For CaHfAl2O6 (Imm2), I look for the pressure at which the lattice parameter b comes to 7.3719 Å, within 0.0090 Å, using PBEsol in GPAW. The available runs cover 0, 3, 6, 9 and 12 GPa, with nothing in between.

I start at 0 GPa and get 7.4197 Å. At this point the result is too high, and pressure usually shortens the lattice parameters. That points to 6 GPa, and the run there gives 7.3213 Å. Going by a straight line through the last two points, the target lies at about 2.9 GPa. So I take 3 GPa, the nearest setting, which gives 7.3685 Å. This lies within the tolerance, so I stop the search.